Adjusting the band gap of ScIn3O6 (R3) by share of In replaced by Al

The question for ScIn3O6 (R3) is at which share of In replaced by Al its band gap reaches 5.763 eV, within 0.200 eV. We answer it with r2SCAN calculations in VASP. The geometries entering these calculations come from an earlier relaxation with PBEsol. It is worth keeping in mind that the runs are limited to a fixed set of settings, namely 0, 33.3, 66.7 and 100 %.

Our first run is at 0 %. It gives 2.791 eV. Since the first run, made at the end of the range, gave a value that was too low, every setting that could raise it lies on the same side. We take 33.3 % next and find 3.385 eV. The change was in the right direction, yet too small. Going further, to 100 %, gives 5.819 eV. This result is close enough to the target of 5.763 eV, and the search stops after three runs. Interpolating between the calculated points gives about 98.5 % as the setting for exactly 5.763 eV.